For ZrTiCN (P4/mmm), runs with r2SCAN in VASP 6.6.1 search for the strain along [100] under uniaxial stress that brings the mean nearest-neighbour distance to 2.218 Å, within 0.001 Å. Sampling is restricted to -1.5, 0, +1.5 and +3 %, with nothing in between.

A first calculation at +1.5 % returns 2.212 Å.

With the value below target and no direction yet known, a run at 0 % follows and yields 2.218 Å.

The target of 2.218 Å is met within the tolerance, and the search is complete after two runs.